Dependence of the lattice parameter a of LiF (rock salt) on share of F replaced by Cl

At which share of F replaced by Cl does the lattice parameter a of LiF (rock salt) come to 4.6459 Å, within 0.0500 Å? The question is addressed by calculations with PBEsol, carried out in the unnamed code. Calculations are available only at 0, 25, 50, 75 and 100 %, so the question can be answered only for these settings.

A first calculation is made at 0 % and gives 4.0077 Å. Because the opening run at the extreme end of the range already produced a value below the target, the search could move in one direction only. At 50 % the result was 4.6670 Å. The result is close enough to the target value of 4.6459 Å, so the search ends after two runs. An interpolation between the calculated points places exactly 4.6459 Å at about 48.4 %.